The aim was to find which of 14 crystals of space group R3m has a maximum zone-centre phonon frequency without LO shift of 282.07 cm⁻¹, within 10.00 cm⁻¹. Candidates were calculated one after another using r2SCAN+D3(BJ) in VASP. The following table lists the mean atomic mass, which is known for every candidate.

| candidate | mean atomic mass (u) |
|---|---|
| BiSbS3 | 85.4 |
| SnSe2 | 92.2 |
| Ga2SeS | 62.6 |
| Al2SeS | 41.2 |
| In2SeS | 85.2 |
| Al4AsP3 | 34.5 |
| GaSe | 74.3 |
| NbTe2 | 116.0 |
| MoO2 | 42.6 |
| TaS2 | 81.7 |
| TiSe2 | 68.6 |
| TiTe2 | 101.0 |
| SnSb7 | 121.4 |
| InSe | 96.9 |

Among crystals of space group R3m, a higher mean atomic mass mostly goes with a lower maximum zone-centre phonon frequency without LO shift, according to earlier results. We use this to guide the search.

We started with Ga2SeS, which gave 342.69 cm⁻¹.

With the result above the target, we turned to GaSe, whose mean atomic mass of 74.3 u is higher. It yielded 313.75 cm⁻¹.

The last two results define a straight line that reaches the target at a mean atomic mass of about 87.1 u. The nearest remaining candidate, BiSbS3 with 85.4 u, gave 281.74 cm⁻¹.

It is therefore the crystal that was looked for. The search required three runs.